**The density of ZrHfSi2O8 (I-4) as a function of strain along [001] under uniaxial stress**

For ZrHfSi2O8 (I-4), we search for the strain along [001] under uniaxial stress that gives a density of 6.46 g/cm³ within 0.01 g/cm³. The runs use PET-MAD-S 1.6 in UPET. Calculations are available only at -2, -1, 0, +1 and +2 %.

A first run at 0 % yields 6.43 g/cm³. The value so far is too low. Since stretching a crystal usually lowers its density, the next run uses -2 %. It gives 6.49 g/cm³. A linear estimate from the last two runs gives about -1.0 %. We run at -1 %, the closest setting, and obtain 6.46 g/cm³. This is within the tolerance of the target, so the search stops.